This search looks among 12 films that contain oxygen for an ionisation energy of 9.55 eV within 0.20 eV. Each candidate is calculated in turn with HISS+SOC in the unnamed plane-wave code. Relaxation of the structures had been done with HSE06 before this step.

Earlier calculations already provide band gap for all candidates, summarised in this table.

```
candidate,crystal structure,film,band gap (eV)
Ba3Lu2O6(101),I4/mmm,12.6 Å,4.442
Ca2PtO4(100),Pbam,8.6 Å,2.033
ScZrTaO6(100),P4_2nm,4.8 Å,6.321
HfO2(101),P4_2/nmc,5.8 Å,6.655
CaSnO3(10-11),R-3,13.6 Å,4.621
TaGaO4(010),P2/c,16.7 Å,5.842
InBiO3(11-20),R3c,11.7 Å,3.976
CdSnO3(11-20),R3c,8.3 Å,3.082
BiVO4(100),I4_1/amd,11.0 Å,4.023
Ba4P2O(110),Cmce,6.5 Å,1.391
Bi2SeO6(110),Ccce,10.7 Å,4.196
NbGaO4(001),P2/c,4.9 Å,5.100
```

The choice of candidates draws on earlier results for films that contain oxygen, in which those with a larger band gap mostly show a higher ionisation energy. Starting with Ba3Lu2O6(101), the calculation gives 5.42 eV. Since the result is too low, ScZrTaO6(100) is chosen next for its larger band gap of 6.321 eV, and it gives 9.52 eV. With this result the crystal that was looked for has been found.